The aim is to find the biaxial strain in the (0001) plane at which TiSe2 (CdI2 type) has a maximum zone-centre phonon frequency without LO shift of 315.3 cm⁻¹ to within 1.0 cm⁻¹. Each run is a PBE+D3(BJ) calculation in VASP. No settings other than -1.5, -0.75, 0, +0.75 and +1.5 % can be run.

The first run, at 0 %, gives 312.7 cm⁻¹.

With the value too low and only one point so far, the next calculation is placed at -0.75 %, which yields 317.5 cm⁻¹.

No setting meets the target. Adjacent settings -0.75 % and 0 % give results on either side of 315.3 cm⁻¹, neither within the tolerance. With 317.5 cm⁻¹, -0.75 % is the closer of the two. A linear estimate between them places the target at about -0.41 %.